## Selecting from crystals that contain germanium by band gap

The task was to identify, among 12 crystals that contain germanium, a crystal with a band gap of 7.109 eV ± 0.200 eV. I calculated candidates one by one using PBE0 in VASP 6.6.1. The geometries come from a prior relaxation with r2SCAN.

For every candidate, the mean atomic mass was known beforehand. It is listed below.

```
candidate,mean atomic mass (u)
SiGeO4 (P-6m2),27
TiHg4GeSe8 (C2),111
Y4HfGe3O14 (R-3m),44
TiSi2GeO8 (P-1),25
Si6GeSn5 (P31m),70
HfGeO4 (P312),53
TiSiGeO6 (P2),27
SiGe5P8 (Pm),46
SiGeO4 (P312),27
ZrPdGe (half-Heusler),90
Cu2HgGeS4 (I-42m),66
MgGeAs2 (I-42d),62
```

For crystals that contain germanium, earlier results show that a higher mean atomic mass mostly goes with a smaller band gap, and I choose the next candidate on that basis.

I started with ZrPdGe and obtained 1.505 eV.

Since the value falls short of the target, I took SiGeO4 (P-6m2), whose mean atomic mass is lower at 27 u. The result was 6.998 eV.

That matches the target of 7.109 eV within the tolerance, so this is the crystal I was after.